Aim: the pressure that brings the maximum atomic spin moment of FeCo2Ge (Heusler) to 2.73 μB, within 0.01 μB. Method: LDA in Quantum ESPRESSO 7.5. The crystal structures were relaxed beforehand with PBE. I can run the calculations only at the following settings: 0, 2.5, 5, 7.5 and 10 GPa.

The first run, at 7.5 GPa, gives 2.69 μB. This is too low. With only one run, I cannot tell which way to go, so I try 2.5 GPa next. It gives 2.73 μB. With this the target is met, and I close the search after two runs.